**A crystal with the chosen density among crystals that contain niobium**

Goal: a density of 7.11 g/cm³, within 0.20 g/cm³, among 11 crystals that contain niobium. The density comes from PBEsol calculations in VASP, one candidate at a time.

The following table gives the known mean atomic mass for every candidate.

| candidate | structure | mean atomic mass (u) |
|---|---|---|
| HfNbSn2O6 | Fm-3m | 60.5 |
| YScNb2O8 | I-4 | 37.3 |
| Sr3NbInO7 | I4mm | 48.5 |
| NbCo2Mo | P4mm | 76.7 |
| Ta5NbC6 | P-3m1 | 89.1 |
| NbMoSiC | R3m | 57.2 |
| NbTl3Se2S2 | Fmm2 | 116.0 |
| Nb3VO8 | C222 | 38.1 |
| TiNbAl2Rh4 | Pmm2 | 75.8 |
| NbAlC | P4/nmm | 44.0 |
| Ta2Nb3N5 | R-3m | 71.1 |

For crystals that contain niobium, those whose mean atomic mass is higher have mostly had a density that is higher as well, according to earlier results. That guides which candidate comes next. Starting with Ta5NbC6, the density is 13.49 g/cm³. The result is above the target. I turn to a crystal with a lower mean atomic mass, Nb3VO8 (38.1 u), which gives 5.61 g/cm³. A straight line through the last two results puts the target at a mean atomic mass of about 47.8 u. Of those left, Sr3NbInO7 comes nearest (48.5 u). It gives 5.59 g/cm³. Against the tendency, Sr3NbInO7 moved the value away from the target. Mean atomic mass is clearly not all that counts. I continue. Since the value is too low, a higher mean atomic mass is needed. HfNbSn2O6 has 60.5 u and gives 7.50 g/cm³. A linear estimate from the last two results gives a mean atomic mass of about 58.0 u. The closest remaining candidate is NbMoSiC (57.2 u). Its result is 7.12 g/cm³. The search is complete after five runs, since this crystal is the one that was looked for.